Finding the right strain along [100] under uniaxial stress for the minimum direct gap of ScAl2GaN4 (P4mm)

In this part we want to find the strain along [100] under uniaxial stress at which the minimum direct gap of ScAl2GaN4 (P4mm) reaches 0.61 eV, within 0.01 eV. To answer this we ran calculations with PBEsol in CP2K. Our choice was restricted to the settings we could actually run, which were -3, -2, -1 and 0 %.

The run at 0 % comes out at 0.68 eV. The value from the first run, at the extreme setting, was too high. With only one direction left to go, we moved on to −2 %. This run gave 0.55 eV. From a straight line through the last two runs we expect the target at about −1.1 %. The nearest setting is −1 %, giving 0.62 eV. That lies within the tolerance of the target, so no more runs are needed.